The Young's modulus of crystals that contain carbon: selecting a candidate with a desired value

The search covers 13 crystals that contain carbon, of which one with a Young's modulus of 192.52 GPa, to within 10.00 GPa, is required. Each candidate is calculated individually with PET-MAD-S 1.6 in UPET.

The candidates, together with their formation energies from earlier calculations, are listed below.

```
candidate   structure  formation energy (eV/atom)
Si4Ge2SnC          Pm                        0.28
Nb3Al3C5     P6_3/mmc                       -0.44
HfSi3Ge2C2         Cm                        0.04
ZrTa2SiC4        P3m1                       -0.19
TaNbC2           C2/m                       -0.72
TaSi4Ge4C          Cm                        0.31
TiTa2W2C5      I4/mmm                       -0.45
Si3PbC4          Pmm2                        0.24
Si5Ge2C3          R3m                        0.25
Ti2V2WC5          R3m                       -0.64
Ta2NbCN2        P-6m2                       -1.07
LiBC5            Amm2                       -0.22
Ti3VC2N2           Cm                       -1.40
```

Among crystals that contain carbon, a higher formation energy has in earlier results mostly gone together with a lower Young's modulus. The search draws on this tendency.

The first calculation, for Ta2NbCN2, gives a Young's modulus of 444.59 GPa. The result lies above the target. A candidate with a higher formation energy is therefore selected, namely Si3PbC4, at 0.24 eV/atom, and its calculation yields 328.57 GPa. Since the value exceeds the target, the next candidate should have a higher formation energy. The choice falls on TaSi4Ge4C (0.31 eV/atom), which gives 97.95 GPa. To raise the result, the search moves to a lower formation energy, selecting Si5Ge2C3 (0.25 eV/atom). The value obtained is 196.04 GPa. With this value, the crystal meets the target of 192.52 GPa and the search is complete after four runs.